Suppose we need the strain normal to the plane of Ta4Co7Cu (C2/m) to be -0.48 %, to within 0.09 %. At which biaxial strain in the (100) plane does that happen? Calculations with EAM in LAMMPS 22 Jul 2025 can tell us. In this tutorial, the only settings we can run are -1, -0.5, +0.5 and +1 %.

The first calculation, at -0.5 %, gives 0.42 %. So far the value is too high. Since a crystal that is stretched in a plane usually gets thinner across it, the next setting should lie on the side this points to, so we try +0.5 %. It gives -0.48 %. We are now within the tolerance, which ends the search after two runs.